Calculations with PBEsol in GPAW 26.7.0 are performed on one candidate at a time to find which of 11 films that contain titanium has a density of states near the Fermi level of 0.74 states/eV per atom, within 0.03 states/eV per atom.

The mean nearest-neighbour distance of each candidate, known from earlier calculations, is listed in the following table.

| candidate | crystal structure | film | mean nearest-neighbour distance (Å) |
|---|---|---|---|
| TiIrO4(100) | Cmmm | 12.8 Å | 1.9147 |
| Ti2WSi6(001) | C222 | 19.4 Å | 2.5416 |
| TiCo2Sn(110) | Heusler | 6.4 Å | 2.4908 |
| TiNiSi2(100) | Pmn2_1 | 5.7 Å | 2.3966 |
| LuTi2Ge2Sb(100) | – | 7 Å, Lu at the surface | 2.6642 |
| TiGaNi(10-10) | P-62m | 5.8 Å | 2.4601 |
| HfTiC2(110) | P4/mmm | 4.5 Å | 2.1312 |
| TiGeSb(100) | P4/nmm | 7.4 Å | 2.6775 |
| TiAl2(010) | Pmmn | 3.7 Å | 2.6739 |
| TiCuRu2(110) | P4/mmm | 8.7 Å | 2.5190 |
| Ti2VSi3(010) | Amm2 | 5.6 Å | 2.5114 |

Earlier results for films that contain titanium show that those with a larger mean nearest-neighbour distance mostly have a higher density of states near the Fermi level. This trend was used to guide the choice of candidates.

A value of 0.78 states/eV per atom is found for the first candidate, Ti2VSi3(010). To lower the result, a crystal with a smaller mean nearest-neighbour distance is selected: TiGaNi(10-10) (2.4601 Å). Its calculation yields 1.23 states/eV per atom. Against the expected trend, TiGaNi(10-10) gives a value further from the target. Evidently the mean nearest-neighbour distance is not the sole factor, and further candidates are examined. To lower the result, a crystal with a smaller mean nearest-neighbour distance is selected: HfTiC2(110) (2.1312 Å). Its calculation yields 0.13 states/eV per atom. From a straight line through the last two points, the target is expected near a mean nearest-neighbour distance of 2.3136 Å. Among those remaining, TiNiSi2(100) (2.3966 Å) is nearest, and its calculation gives 0.72 states/eV per atom. The target of 0.74 states/eV per atom is reached within the tolerance, and the search was completed after four runs with this crystal.